We determine the biaxial strain in the (0001) plane at which HfSiC2 (R3m) has a maximum zone-centre phonon frequency without LO shift of 755.77 cm⁻¹. The tolerance is 0.70 cm⁻¹. Calculations use PBE as implemented in VASP. Calculations are available only at 0, +0.75, +1.5 and +2.25 %.

We start at 0 %. This gives 764.75 cm⁻¹. The opening run, at an extreme setting, returns too high a value. This leaves settings on one side only. With +0.75 %, the result is 760.09 cm⁻¹. A linear estimate places the target near +1.45 %. The closest available setting is +1.5 %. The run gives 755.74 cm⁻¹. With this result inside the tolerance, the search stops.